For SnS2 (CdI2 type), a band gap of 1.367 eV is targeted, with a tolerance of 0.010 eV. The biaxial strain in the (0001) plane is varied, and each setting is calculated with PBE+D3 in VASP. The calculations are available only at the following settings: -1, -0.5, 0, +0.5 and +1 %.

A first calculation is made at 0 %. It yields 1.387 eV. The result lies above the target. To find the direction, a second run follows at -0.5 %, giving 1.425 eV. The result moved away from the target. The search therefore turns to +0.5 %, on the opposite side, which gives 1.336 eV. No available setting gives a result within the tolerance. The target of 1.367 eV is bracketed by the neighbouring settings 0 % and +0.5 %. Of these, 0 % comes closest, with 1.387 eV. A straight line through the two results meets the target at roughly +0.20 %.